For MoN (WC type), the biaxial strain in the (0001) plane is varied until the density is 8.81 g/cm³ within 0.04 g/cm³. All runs use PBEsol in VASP 6.6.1. Runs are possible only at the following settings: -3, -1.5, 0, +1.5 and +3 %.

First run at 0 %: 9.21 g/cm³.

So far the result is too high, and because stretching a crystal usually lowers its density, the search moves to +1.5 %: 9.02 g/cm³.

By a straight line through the last two runs, the target lies near +3.2 %. At +3 %, the nearest available setting, the result is 8.84 g/cm³.

This meets the target within the tolerance. The search ends after three runs.